Strain along [100] under uniaxial stress needed for a chosen volume per atom in Ti3Al3Ru2 (Pmm2)

For Ti3Al3Ru2 (Pmm2), we look for the strain along [100] under uniaxial stress that brings the volume per atom to 15.13 Å³, to within 0.01 Å³, using PET-OMat-S calculations in UPET. Runs can be done only at -1.6, -0.8, 0, +0.8 and +1.6 %, and at no other settings.

The first run, at −0.8 %, gives 15.06 Å³. So far the result is too low, and stretching a crystal usually gives it more volume. That points to 0 %, and the run there gives 15.08 Å³. Using a straight line through the two latest runs, the estimate is about +2.00 %. The nearest setting available is +1.6 %. Result: 15.13 Å³. This is close enough to 15.13 Å³, and the search ends.